Suppose we need a crystal with a mean nearest-neighbour distance of 2.584 Å, within 0.010 Å, from a set of 10 crystals of the Cu3Au type. Calculations with MS2 in GPAW are done for one candidate after another. We already know the mean atomic mass of every candidate, as the table below shows.

```
candidate,mean atomic mass (u)
Cu3Pd,74
Pt3Sn,176
Cu3Au,97
Au3Rh,173
Ni3Ge,62
GaNi3,61
MnPt3,160
InPt3,175
ZnPt3,163
Mn3Ge,59
```

Since earlier results for crystals of the Cu3Au type show that a higher mean atomic mass mostly goes with a larger mean nearest-neighbour distance, this trend serves as a guide in the search.

1. The search opens with ZnPt3, whose mean nearest-neighbour distance is 2.732 Å.
2. This is too high, so we turn to a crystal with a lower mean atomic mass: Cu3Au, with 97 u. It gives 2.627 Å.
3. The last two results, taken along a straight line, point to a mean atomic mass of about 70 u. Among those left, Cu3Pd with 74 u is nearest, and it gives 2.585 Å.

This is the crystal we wanted, and the search ended after three runs.